## Which of the crystals of space group Cmce has the wanted minimum direct gap

The question is which of 8 crystals of space group Cmce has a minimum direct gap of 2.07 eV, within 0.09 eV. We calculate the minimum direct gap one candidate at a time, with HSE06@PBE in GPAW. Before these calculations, the structures had been relaxed with a different method, PBEsol. The mean atomic mass is already known for each candidate, as listed below.

```
candidate,mean atomic mass (u)
MoBi2O6,67.8
Bi2TeO6,71.3
WBi2O6,77.5
SiO2,20.0
BaSiN2,48.4
Ba2PtH6,52.9
LaSO,62.3
Ba2PdH6,43.0
```

In earlier results for crystals of space group Cmce, the mean atomic mass and the minimum direct gap mostly move in opposite directions: a higher mean atomic mass tends to come with a smaller minimum direct gap. This informs which candidate we take.

Our first choice is Ba2PdH6. The result is 2.25 eV. That is too high, so we turn to a crystal with a higher mean atomic mass: BaSiN2, whose mean atomic mass is 48.4 u. It gives 4.32 eV. The result for BaSiN2 went against the rule of thumb, away from the target. This shows the mean atomic mass is not the whole story, and the search continues. Since the value is too high, we pick a candidate with a higher mean atomic mass. That is Bi2TeO6, at 71.3 u, which yields 2.56 eV. Too high. The next candidate, WBi2O6, has a higher mean atomic mass of 77.5 u and gives 2.08 eV. So this is the crystal in question, and no further candidates need to be checked.